Choosing the pressure at which Ni3Cu (Cu3Au type) attains a required lattice parameter a

For Ni3Cu (Cu3Au type), which pressure gives a lattice parameter a of 3.494 Å, within 0.002 Å? We answer this with calculations in LAMMPS 22 Jul 2025, using EAM. Only the settings 0, 2, 4, 6 and 8 GPa are available for calculation.

Starting at 0 GPa, we obtain 3.544 Å. The value so far is too high. Since pressure usually shortens the lattice parameters, the next setting to try is 4 GPa, which gives 3.517 Å.

Drawing a straight line through the last two results, we expect the target at about 7.4 GPa. The nearest setting we can use is 8 GPa. It gives 3.494 Å. The value lies inside the tolerance, so the search finishes with three runs.